We wanted to find the pressure at which BN (P6_3/mmc) had a band gap of 3.10 eV, give or take 0.02 eV. For that we ran rev-vdW-DF2 in Quantum ESPRESSO 7.5. Only the settings 0, 1, 2 and 4 GPa are admissible for the calculations.

To begin with we ran at 0 GPa, and the result was 3.53 eV. That first run, at the outermost setting, gave a value that was too high. Nothing lay past it, so we went the other way to 2 GPa, and the result was 3.29 eV. We drew a straight line through the last two points, which hit the target near 3.6 GPa. We ran at 4 GPa, the closest setting we had, and got 3.11 eV. That was within the tolerance, so we stopped there.